Dependence of the density of CsCuBr3 (C222_1) on biaxial strain in the (010) plane

The biaxial strain in the (010) plane at which the density of CsCuBr3 (C222_1) reaches 4.64 g/cm³, within 0.01 g/cm³, is sought by calculations with r2SCAN in VASP 6.6.1. Runs are possible only at the following settings: -1.5, -1, -0.5 and 0 %.

A first run is made at -1.5 % and gives 4.72 g/cm³. The value obtained so far is too high. Since stretching a crystal usually lowers its density, -0.5 % was run next, and 4.65 g/cm³ was obtained. With 4.65 g/cm³ at -0.5 %, the target is reached.